Effect of biaxial strain in the (100) plane on the mean nearest-neighbour distance of Ti2TaNbB8 (Pmmm)

The search determines the biaxial strain in the (100) plane at which the mean nearest-neighbour distance of Ti2TaNbB8 (Pmmm) reaches 1.9858 Å to within 0.0020 Å, using PBEsol calculations in VASP 6.6.1. The computed data cover only the settings -1.5, 0, +1.5 and +3 %.

Initially, at 0 %, the value is 1.9737 Å. The result is too low, and because stretching a crystal usually moves its atoms apart, the correction points toward +3 %. The run there gives 1.9856 Å. This meets the target within the tolerance and concludes the search.